Target mean nearest-neighbour distance within crystals that contain indium: candidate search

Among 14 crystals that contain indium, one with a mean nearest-neighbour distance of 2.1723 Å within 0.0400 Å is searched for. Each candidate is calculated in turn with SevenNet-0 using SevenNet 0.13.0.

Each candidate is listed below together with its known mean atomic mass.

| candidate | mean atomic mass (u) |
|---|---|
| In7Ag4Sb (R3m) | 113 |
| Al3In3Sb2As3P (P31m) | 77 |
| ZnIn4CdO8 (F-43m) | 55 |
| GaInP2 (P-4m2) | 62 |
| AlIn4SbP4 (Cm) | 73 |
| Sc2GaInO6 (P1) | 37 |
| In2Ni3Pd (I4mm) | 85 |
| ZnIn2S4 (spinel) | 60 |
| Ga3In5O12 (P1) | 49 |
| In2SbP (P4/mmm) | 96 |
| TaInSi2O8 (I-4m2) | 40 |
| AlGaIn2As4 (Pm) | 78 |
| Al3InO6 (Pc) | 29 |
| Li2Ta3NbIn2N8 (C222) | 62 |

Among crystals that contain indium, a higher mean atomic mass has mostly been found together with a larger mean nearest-neighbour distance in earlier calculations, and the search is guided accordingly.

1. The search starts with AlGaIn2As4, for which 2.5327 Å is obtained.
2. This is too high, so a crystal with a lower mean atomic mass is taken next: ZnIn4CdO8, with 55 u. It gives 2.1575 Å.

A value of 2.1575 Å is obtained for ZnIn4CdO8, meeting the target of 2.1723 Å. Two runs were needed in total.